This search looks for the biaxial strain in the (0001) plane at which the density of Mg2ZnCd4S7 (R-3m) equals 4.771 g/cm³ within 0.010 g/cm³. Each run is a PBE calculation in the unnamed code. Calculations can be run at -2, -1, 0, +1 and +2 %, but not at values in between or beyond these.

My first run is at +2 % and gives 4.714 g/cm³.

At this point the result was too low. It is known that stretching a crystal usually lowers its density, so the next run used +1 % and gave 4.773 g/cm³. This result is close enough to the target of 4.771 g/cm³, and I end the search after two runs.